This entry determines the biaxial strain in the (0001) plane at which the minimum direct gap of Zr3Si3N8 (R3) reaches 2.53 eV, within 0.01 eV, using PBEsol calculations in GPAW. Runs exist for -2.4, -1.2, 0, +1.2 and +2.4 % only.

The search begins at 0 %, with a result of 2.42 eV. This is too low. A single run does not show which way to go, so a second run is made at +1.2 %. It gives 2.37 eV. The last two runs, joined by a straight line, point to roughly −2.6 %. −2.4 % is the closest setting available and yields 2.53 eV. Here the result is close enough to 2.53 eV to fall within the tolerance, which ends the search.